Finding the biaxial strain in the (001) plane at which TaNbN (Cm) reaches a target strain normal to the plane

Finding the biaxial strain in the (001) plane at which the strain normal to the plane of TaNbN (Cm) is −0.8 %, within 0.1 %, took several PBE calculations in SIESTA, which I describe below. Bear in mind that the calculations can be set up at -1.6, -0.8, +0.8 and +1.6 % and at no other settings.

The first run, at −1.6 %, gave 1.4 %. Since the value was too high and a crystal that is stretched in a plane usually gets thinner across it, the sensible next step was +0.8 %. It gave −0.7 %. Since this lies within the tolerance, the search was complete after two runs.